**Finding the strain along [0001] under uniaxial stress at which MgZn3O4 (P3m1) reaches a given band gap**

At which strain along [0001] under uniaxial stress does the band gap of MgZn3O4 (P3m1) come to 2.554 eV, to within 0.006 eV? We answer this question with G0W0@PBE calculations in VASP. Before these calculations, the structures were relaxed with a different method, PBEsol. The admissible settings for a run are -3, -2, -1 and 0 %. No other values can be treated.

A first calculation at 0 % gives a value of 2.535 eV. The first run was placed at one end of the range of settings, and its result came out too low. Only settings on one side are left to try, so the search moves to −2 %, which gives 2.594 eV. A straight line through the last two runs reaches the target at about −0.6 %. The nearest available setting is −1 %, which gives 2.567 eV. No available setting meets the target of 2.554 eV. It lies between the results for the neighbouring settings −1 % and 0 %, but both fall outside the tolerance. The nearest result is that for −1 %, namely 2.567 eV, and linear interpolation places the target at about −0.6 %.